## How a crystal with a target minimum direct gap is picked out from crystals that contain sulfur

The task is to find which of 10 crystals that contain sulfur has a minimum direct gap of 1.9 eV, within 0.1 eV. For this, the minimum direct gap of one candidate after another is calculated with HSE06@PBE, using GPAW 26.7.0. For the relaxation of the crystal structures, which was done before these calculations, PBEsol had been used. The table below gives the known mean atomic mass of all candidates.

```
candidate   structure  mean atomic mass (u)
PtSn3S8          R-3m                  67.3
Cd6TeSe3S2       P31m                  91.9
TeSO6             R-3                  32.0
Zn4S3O             Cm                  46.7
Pb4SeS3          Cmmm                 125.5
ZnAg2SnS4       I-42m                  66.0
CdPbS2           R-3m                  95.9
Pb2TeS           P3m1                 143.5
SnS2            I-42d                  60.9
NaLiS2           P3m1                  23.5
```

Earlier results for crystals that contain sulfur show that those with a higher mean atomic mass mostly have a smaller minimum direct gap. This is used to guide the choice of the next candidate.

The calculation is first made for SnS2, giving 2.8 eV.

The value is too high. The next candidate is therefore CdPbS2, whose mean atomic mass of 95.9 u is higher, and 1.7 eV is found for it.

By a linear estimate through the last two points, a mean atomic mass of about 89.5 u would be needed. Of the candidates not yet calculated, Cd6TeSe3S2 comes nearest, at 91.9 u, and its result is 1.7 eV.

This result is too low, so a crystal with a lower mean atomic mass is chosen next: PtSn3S8, whose mean atomic mass is 67.3 u. It gives 1.8 eV.

The target, 1.9 eV, is met within the tolerance, so the search ends with this crystal after four runs.